**Searching crystals of space group P6_422 for a chosen band gap**

The task is to find which of 9 crystals of space group P6_422 has a band gap of 5.410 eV, to within 0.200 eV. Calculations with PBE in VASP 6.6.1 give the band gap of one candidate at a time. For each candidate, earlier calculations already provide the mean nearest-neighbour distance. The following table summarises these values.

| candidate | mean nearest-neighbour distance (Å) |
|---|---|
| HgTe | 2.91 |
| SiO2 | 1.62 |
| HfO2 | 1.95 |
| CdTe | 2.90 |
| NbCu2 | 2.60 |
| ZnTe | 2.72 |
| MgTe | 2.84 |
| TaSi2 | 2.58 |
| SnO2 | 1.95 |

The choice follows a trend from earlier results for crystals of space group P6_422: those with a larger mean nearest-neighbour distance mostly have a smaller band gap.

For the first candidate, HfO2, the calculation gives 4.472 eV. To raise the result, the next candidate is SiO2, whose mean nearest-neighbour distance of 1.62 Å is smaller. It gives 5.538 eV. This matches the target of 5.410 eV, and the search stops after two runs.